**Finding the pressure at which Hf2TiO6 (Immm) reaches a set volume per atom**

At which pressure does the volume per atom of Hf2TiO6 (Immm) reach 10.176 Å³, within 0.030 Å³? I answer this with MACE-MPA-0 calculations in MACE. The workflow only runs at a fixed set of settings, so I can choose among 0, 2, 4 and 8 GPa and no other values.

At 0 GPa, the first calculation yields 10.406 Å³. The value so far is too high. Since pressure lowers the volume per atom, I moved to 4 GPa, which gave 10.243 Å³.

The change helped but not enough. Going on to 8 GPa, I get 10.093 Å³. Neither 4 GPa nor 8 GPa is close enough, although the target of 10.176 Å³ lies between their results and no setting sits between them. The better of the two is 4 GPa at 10.243 Å³. Drawing a straight line between the two results, I estimate about 5.8 GPa.